**Candidates for a target ionisation energy among films that contain oxygen**

Which of 9 films that contain oxygen has an ionisation energy of 5.670 eV within 0.060 eV? Candidates are calculated one at a time with BLYP in VASP 6.6.1. Structures: relaxed in advance with r2SCAN, not with the method used for these values. Candidate band gaps from earlier calculations are tabulated below.

| candidate | crystal structure | film | band gap (eV) |
|---|---|---|---|
| Sc2HfGeO7(010) | Cm | 13.2 Å | 3.847 |
| KClO3(010) | P2_1/m | 8.4 Å | 5.288 |
| CdO(11-20) | wurtzite | 7.3 Å | 0.732 |
| TaRhO4(110) | I4_1md | 9.5 Å | 0.469 |
| MgTaNbO6(100) | P-42_1m | 9.5 Å | 2.831 |
| AgReO4(001) | I4_1/a | 8.5 Å | 1.947 |
| MgZnO2(11-20) | R3m | 8.1 Å | 1.942 |
| YNbO4(001) | P2/c | 10.5 Å | 3.533 |
| Nb2O5(010) | Pmmn | 12.9 Å | 1.385 |

The choice of candidate follows a trend seen in earlier results for films that contain oxygen. There, a larger band gap mostly comes with a higher ionisation energy.

1. Candidate 1: KClO3(010). Result: 6.558 eV.
2. The last value is too high. Moving to a smaller band gap, the next candidate is YNbO4(001), with 3.533 eV. It gives 7.035 eV.
3. Contrary to expectation, the result for YNbO4(001) moved away from the target. This shows that the band gap does not account for everything. The search continues from here. To bring the value down, a crystal with a smaller band gap is taken: CdO(11-20), at 0.732 eV. Its result is 5.721 eV.

This is the crystal sought, and the search ends.